The task is to find the biaxial strain in the (0001) plane that brings the volume per atom of W3MoSe6S2 (P3m1) to 19.18 Å³, within 0.05 Å³. Each run is a calculation with PBE+D3(BJ) in VASP. Calculations are available only at the following settings: -1.6, -0.8, 0, +0.8 and +1.6 %.

A first calculation at +0.8 % yields 19.44 Å³. So far the result is too high. It is known that stretching a crystal usually gives it more volume. The search therefore moves to −0.8 %. The value there is 18.94 Å³. The last two runs define a straight line. It meets the target at roughly −0.03 %. The closest setting available is 0 %, with a result of 19.19 Å³. That value falls within the tolerance, and the search stops here.